Calculations with r2SCAN+SOC in the unnamed plane-wave code are used to find the biaxial strain in the (001) plane at which the band gap of BaZr2SnO6 (Pmm2) comes to 3.190 eV, within 0.004 eV. Before these calculations, the structures were relaxed with r2SCAN. The choice is limited to -1, -0.5, 0, +0.5 and +1 %, since these are the only settings at which runs can be made.

The first run, at 0 %, gives 3.143 eV.

With the result too low and only one point so far, a second run at −1 % is needed. It yields 3.188 eV.

The target, 3.190 eV, is reached within the tolerance, so the search ends.